The task: find, among 14 films with (100) faces, a crystal whose ionisation energy is 7.434 eV, within 0.200 eV. Each candidate gets its own PBE calculation in GPAW.

We already know the band gap of each candidate from previous calculations. The values are as follows.

| candidate | crystal structure | film | band gap (eV) |
|---|---|---|---|
| SrSnN2(100) | P4/nmm | 8.0 Å | 0.186 |
| TeSe(100) | C2 | 11.0 Å | 0.715 |
| MgTiO3(100) | C2/m | 12.7 Å | 3.398 |
| AlGa4Sb5(100) | Imm2 | 4.4 Å | 1.035 |
| SiO2(100) | C222_1 | 4.4 Å | 5.366 |
| Hf2SeO3(100) | – | 10 Å, Se at the surface | 0.330 |
| LiBeP(100) | P4/nmm | 3.6 Å | 1.844 |
| Sc5AlN6(100) | C2/m | 6.7 Å | 0.498 |
| Si3GeSn2(100) | Imm2 | 8.3 Å, H-capped | 0.745 |
| Si2Ge(100) | I-4m2 | 5.9 Å, H-capped | 1.483 |
| Zn2CdS3(100) | I-4m2 | 5.9 Å | 1.973 |
| Al3Ga2InSb6(100) | C2 | 6.7 Å | 0.368 |
| SiGe4(100) | C2/m | 5.8 Å, H-capped | 1.599 |
| K2S3(100) | Cmc2_1 | 14.7 Å | 1.293 |

Among films with (100) faces, a larger band gap mostly goes with a higher ionisation energy, according to earlier results. This guides our next pick.

We begin the search with SrSnN2(100) and obtain 3.689 eV.

The result falls short, so we pick MgTiO3(100), whose band gap is larger at 3.398 eV. We obtain 7.567 eV.

With this crystal the search is complete after two runs, since it is the one we are looking for.